# Finding the strain along [0001] under uniaxial stress that gives AlBAsN (R3m) a set volume per atom

The task: find the strain along [0001] under uniaxial stress that gives AlBAsN (R3m) a volume per atom of 12.043 Å³, within 0.010 Å³. We calculate with SCAN in VASP 6.6.1. Only a fixed set of settings is available: -3, -2, -1 and 0 %.

At 0 % the calculation gives 12.323 Å³. Physics points the way here: stretching a crystal usually gives it more volume. With the value too high, we pick -1 %. The result is 12.229 Å³. The last two runs give a linear estimate of about -3.0 %. We choose -3 %, the closest setting, and find 12.047 Å³. This lies within the tolerance of the target, so the search ends.